Among 10 crystals that contain indium, we searched for one with a band gap of 1.607 eV to within 0.080 eV. Each candidate was calculated in turn with HSEsol as implemented in VASP. The geometries come from an earlier relaxation with r2SCAN.

The mean atomic mass of each candidate is already known and is listed below.

\begin{tabular}{lr}
\hline
candidate & mean atomic mass (u) \\
\hline
In2PN (P3m1) & 69 \\
In2SnTe4 (I-4m2) & 123 \\
YSc2InN4 (I4/mmm) & 44 \\
Sc3AlInN5 (R3m) & 35 \\
InAs (zinc blende) & 95 \\
AgInTe2 (R-3m) & 119 \\
InAs (wurtzite) & 95 \\
Y2AlInN4 (P-4m2) & 47 \\
InN (rock salt) & 64 \\
Sc3AlInN5 (Cm) & 35 \\
\hline
\end{tabular}

For crystals that contain indium, earlier results indicate that the band gap is mostly smaller where the mean atomic mass is higher. The choice of candidates follows this trend.

InAs (wurtzite) was calculated first and gave a band gap of 0.337 eV. To raise the result, the next candidate needed a lower mean atomic mass. YSc2InN4, with 44 u, gave 1.567 eV. It is therefore the crystal that was looked for. The search required two runs.